**Finding the pressure that gives Cu (fcc) a chosen longitudinal speed of sound**

For Cu (fcc), we search for the pressure that brings the longitudinal speed of sound to 4.94 km/s, accepting any result within 0.02 km/s. All runs use PET-OMAD-S in UPET. Runs are available at 0, 1.5, 3 and 6 GPa and at no other settings.

A first calculation at 0 GPa returns 4.87 km/s.

With the starting setting at the edge of what is available and its result below the target, the search can only proceed in one direction. It moves to 1.5 GPa, where the calculation returns 4.95 km/s. The result is close enough to the target of 4.94 km/s, and no further runs are needed.